There are 10 candidates, all crystals that contain lead. The goal is a minimum direct gap of 4.87 eV, with a tolerance of 0.07 eV. Calculations use WC in SIESTA 5.4.2, one crystal at a time. The formation energy of every candidate is known from earlier calculations. It is listed below.

| candidate | formation energy (eV/atom) |
|---|---|
| MgPbS2 (R3m) | -0.85 |
| PbZrO3 (P4mm) | -2.69 |
| CsPbBr2Cl (P4/mmm) | -1.58 |
| Ba2TiPbO6 (P4/mmm) | -2.56 |
| Hg3PbTe4 (P-43m) | -0.11 |
| CaPbF4 (R-3m) | -3.37 |
| HfPbO3 (Pnma) | -2.71 |
| HfTiPb2O6 (Amm2) | -2.59 |
| YTaPb2O6 (P4/mmm) | -2.42 |
| Pb3TeSeS (P3m1) | -0.54 |

The choice is guided by earlier results for crystals that contain lead. There, a higher formation energy usually means a smaller minimum direct gap. First up: Hg3PbTe4, with a calculated minimum direct gap of 1.00 eV. The value lies below the target. A candidate with a lower formation energy is needed. HfPbO3, at -2.71 eV/atom, gives 2.64 eV. The result falls short of the target. So the search moves to a lower formation energy, picking CaPbF4 (-3.37 eV/atom). The result is 4.86 eV. This crystal meets the target of 4.87 eV. The search stops.